From 9 crystals of three elements, a crystal with a minimum direct gap of 2.102 eV, within 0.100 eV, was sought. Each candidate was calculated individually with PBEsol+D3(BJ) in Quantum ESPRESSO 7.5. Prior to these calculations, the structures were relaxed with PBEsol. Known values of the mean atomic mass for all candidates were as follows.

<table>
<tr><th>candidate</th><th>mean atomic mass (u)</th></tr>
<tr><td>Al6As5P (P3m1)</td><td>47.29</td></tr>
<tr><td>Mg8SeS7 (P3m1)</td><td>31.11</td></tr>
<tr><td>MgSiSb2 (Pna2_1)</td><td>73.98</td></tr>
<tr><td>CsAgO (I4/mmm)</td><td>85.59</td></tr>
<tr><td>Mg3CdF8 (Cmmm)</td><td>28.11</td></tr>
<tr><td>Cd2TeSe (Cm)</td><td>107.85</td></tr>
<tr><td>B4Sb3As (I-42m)</td><td>60.43</td></tr>
<tr><td>InHO2 (Pmn2_1)</td><td>36.96</td></tr>
<tr><td>AlBN2 (R3m)</td><td>16.45</td></tr>
</table>

Candidates were selected using the trend found earlier for crystals of three elements: a higher mean atomic mass mostly came with a smaller minimum direct gap.

A first calculation for B4Sb3As yielded a minimum direct gap of 0.767 eV.

Since the value fell short of the target, the next candidate had a lower mean atomic mass. This was Mg8SeS7 (31.11 u), which gave 2.654 eV.

A linear estimate from the two most recent results put the target near a mean atomic mass of 39.69 u. The closest remaining candidate was InHO2, with 36.96 u, which yielded 1.977 eV.

The search ended without a match. From the results obtained and the rule that guided the search, the mean atomic mass of the wanted crystal was expected to lie between 31.11 u and 36.96 u, but none of the untried candidates fell in that range. The closest result was that of InHO2, at 1.977 eV.